## Uniaxial stress of ZnSe (zinc blende) as a function of strain along [111] under uniaxial stress

For ZnSe (zinc blende), we look for the strain along [111] under uniaxial stress that brings the uniaxial stress to −1.8 GPa, to within 0.2 GPa, using MACE-MPA-0 calculations in MACE. The available settings are limited to -2, -1, +1 and +2 %.

At −1 %, the first result is −0.9 GPa.

The current value is too high. It is known that more stretching needs more tensile stress, so −2 % is the sensible next setting. It gives −1.9 GPa.

That falls within tolerance, which finishes the search in two runs.

By interpolation, the setting for exactly −1.8 GPa would be about −1.90 %.